# Adjustment of pressure to reach a specified lattice parameter b for SnGeSiC (Pmm2)

The pressure required for the lattice parameter b of SnGeSiC (Pmm2) to reach 4.001 Å, within a tolerance of 0.003 Å, is located by a series of PBEsol runs in SIESTA. The search was confined to the discrete settings 0, 5, 10 and 15 GPa.

A value of 4.061 Å results from the initial calculation at 0 GPa. The value obtained so far was too high. Since pressure usually shortens the lattice parameters, the search was moved to 10 GPa, where 4.000 Å was obtained. The result falls within the tolerance, and the search was terminated at this point.